Finding the pressure that gives WMoP2Br2 (P-6m2) a desired lattice parameter c

At which pressure does the lattice parameter c of WMoP2Br2 (P-6m2) come to 11.96 Å, within a tolerance of 0.01 Å? To answer this, a series of PBE+D3(BJ) calculations was run in VASP. Calculations are available only at 0, 1, 2 and 4 GPa, so the answer can be given only in terms of these settings.

At 0 GPa, the initial run produces 12.18 Å. The value obtained so far is too high, and since pressure usually shortens the lattice parameters, the next run was placed at 1 GPa, which gave 12.11 Å.

A straight line through the last two runs reaches the target at about 3.1 GPa. The nearest available setting is 4 GPa, which gives 11.95 Å. With this value inside the tolerance, the search is complete, having taken three runs in total.